The question was which of these 9 crystals that contain nitrogen has a Debye temperature of 828.03 K, give or take 10.00 K. I ran the candidates one by one with PET-OMat-S in UPET 0.3.1.

Here are the candidates with their known mean atomic masses:

```
candidate             mean atomic mass (u)
TiNb3N4 (Imm2)                          48
ZrTi6C2N5 (Cm)                          34
GaFe3N (Pm-3m)                          50
Cr2W3MoN6 (R3)                          70
InBSbN (R3m)                            65
Sc6Al3GaIn2N12 (P-1)                    34
YAl2InN4 (Pm)                           39
ZrHf3N4 (I4/mmm)                        85
TaMoN2 (Pmm2)                           76
```

Earlier results help here. For crystals that contain nitrogen, those with a higher mean atomic mass mostly show a lower Debye temperature. So the mean atomic mass guides the search. The first run was for Cr2W3MoN6. It gave a Debye temperature of 664.56 K. That falls short. A crystal with a lower mean atomic mass should help, so I ran GaFe3N, whose mean atomic mass is 50 u. It gave 568.78 K. The result for GaFe3N moved away from the target, against the rule of thumb. So mean atomic mass isn't all that counts. I carried on with the search. To raise the result, a candidate with a lower mean atomic mass is needed, and ZrTi6C2N5 (34 u) is calculated next, giving 834.23 K. That matches 828.03 K within the tolerance. This is the one. It took three runs.